To find the share of O replaced by S at which Li2O (antifluorite) attains a volume per atom of 14.6 Å³, within 0.4 Å³, we performed a series of r2SCAN calculations with the unnamed plane-wave code. Since runs are possible only at 0, 25, 50, 75 and 100 %, the answer is restricted to these values.

Starting at 50 %, we obtain 11.5 Å³.

This value is too low, and since a single run does not show in which direction to proceed, a second calculation was performed at 25 %, giving 9.7 Å³.

Drawing a straight line through the last two points suggests that the target is reached at roughly 93 %. At the nearest available setting, 100 %, the calculation yields 15.4 Å³.

Because the values at 50 % and 100 % lie on either side of the target, the following run was placed at 75 %, in between, and gives 13.4 Å³.

No available setting reached the target of 14.6 Å³ within the tolerance. Although it lies between the results for the adjacent settings 75 % and 100 %, both miss it, with 100 % coming closest at 15.4 Å³. A straight line between the two results would reach the target at about 90 %.